A mean nearest-neighbour distance of 2.8142 Å, within 0.0400 Å, is the target of this search among 13 crystals of space group P6_3/mmc. For each candidate, the mean nearest-neighbour distance is obtained from a separate BEEF-vdW calculation in VASP. Known values of the mean atomic mass for the candidates are collected in the table below.

| candidate | mean atomic mass (u) |
|---|---|
| WTe2 | 146 |
| NaBeAs | 36 |
| YCuO2 | 46 |
| Co3Si | 51 |
| NiSi | 43 |
| Na2CO3 | 18 |
| YAgO2 | 57 |
| Se2C | 57 |
| Pd | 106 |
| Ni3Ge | 62 |
| NaBeSb | 51 |
| LiO | 11 |
| Ni3Si | 51 |

In earlier results for crystals of space group P6_3/mmc, the mean nearest-neighbour distance is mostly larger when the mean atomic mass is higher. The selection of candidates is based on this. A first calculation is made for LiO, yielding 1.8125 Å. The last result falls short of the target. A candidate with a higher mean atomic mass is therefore calculated: Pd (106 u), which yields 2.8081 Å. This is within the tolerance around the target of 2.8142 Å, so this crystal is the one sought. The search is ended after two runs.